I looked for the biaxial strain in the (0001) plane that brings the in-plane stress of LiTaO3 (R3c) to -2.383 GPa, within 0.200 GPa, using PET-MAD-S 1.6 in UPET 0.3.1. For reference, the setup only allows runs at -1, -0.5, +0.5 and +1 %.

Starting at -0.5 %, the result is -1.175 GPa. The value so far is too high. Since more stretching needs more tensile stress, the next setting to try is -1 %, which gave -2.383 GPa. That sits within the tolerance of the target, so no further runs are needed. Total: two runs.